The aim is to find the thickness of a film with (11-20) faces that brings the ionisation energy of GaAgO2 (P3m1) to 6.075 eV within 0.010 eV, using PBEsol calculations performed in VASP. The available runs are restricted to the settings 4.7, 6.3, 7.8 and 9.4 Å.

Starting at 9.4 Å, the calculation returns 5.953 eV. Because the initial run was made at the extreme setting and its value was too low, the search could continue in one direction only. At 6.3 Å the value is 6.156 eV.

With the target between the values obtained at 6.3 Å and 9.4 Å, the next run is placed at 7.8 Å. The result is 6.074 eV. This lies within the tolerance, and the search is complete after three runs.